This workflow searches for the pressure that brings the lattice parameter a of LiCoO2 (R-3m) to 2.803 Å (tolerance 0.001 Å). Each run is a PBEsol calculation in Quantum ESPRESSO. The workflow supports runs at the following settings only: 0, 1.5, 3 and 6 GPa.

The search begins with a run at 6 GPa. The result is 2.791 Å.

Because pressure usually shortens the lattice parameters and the current value is too low, the workflow selects 1.5 GPa as the next setting. It returns 2.808 Å.

Drawing a straight line through the two most recent points suggests about 2.8 GPa. The closest setting that can be used is 3 GPa, yielding 2.803 Å.

This meets the target of 2.803 Å within the tolerance, which concludes the search.